Which pressure gives NaTaO3 (cubic perovskite) a band gap of 2.857 eV, within 0.009 eV? Runs with r2SCAN+D3(BJ)-ATM+SOC in the unnamed code are used to find it. Runs are available only at 0, 4, 8 and 16 GPa.

At 0 GPa, the first run gives 2.674 eV. The starting setting was the most extreme one available. Its value fell short of the target. Settings on the far side do not exist, so the search moved the other way. With 4 GPa, the value is 2.726 eV.

The last two runs, joined by a straight line, point to about 14.1 GPa. The next run is at 16 GPa, the nearest setting. It gives 2.859 eV. The target is met at 16 GPa, with 2.859 eV.